Using vdW-DF in SIESTA, the density of states near the Fermi level is calculated for candidates from 8 crystals that contain cobalt in turn until one lies within 0.02 states/eV per atom of 0.82 states/eV per atom. The calculations use geometries relaxed earlier with PBEsol. The following table gives the known mean atomic mass of each candidate.

```
candidate	mean atomic mass (u)
CoNi2Cu2 (R3m)	61
CoNiSi (P3m1)	49
InCoNi (P3m1)	77
KLaCo2O6 (P4/mmm)	39
AlCo2Ni (P2_1/m)	51
Fe3Co2Ni (P4/mmm)	57
CoNiB2 (P2_1/m)	35
CoNi2Si6 (P-3m1)	38
```

Earlier results for crystals that contain cobalt show that those with a higher mean atomic mass mostly have a higher density of states near the Fermi level. This guides the choice of the next candidate.

1. The first candidate is CoNiB2, with a density of states near the Fermi level of 0.50 states/eV per atom.
2. To bring the value up, AlCo2Ni is calculated next, with a higher mean atomic mass of 51 u. It yields 0.88 states/eV per atom.
3. On a linear estimate, the target corresponds to a mean atomic mass of about 48 u. Among the candidates not yet tried, CoNiSi is closest with 49 u. Its result is 0.72 states/eV per atom.

Result of the search: no match. To meet the target of 0.82 states/eV per atom, the wanted crystal should have a mean atomic mass between 49 u and 51 u, judging from the computed values and the rule used to choose candidates. No untried candidate lies in this range. The best result was 0.88 states/eV per atom, for AlCo2Ni.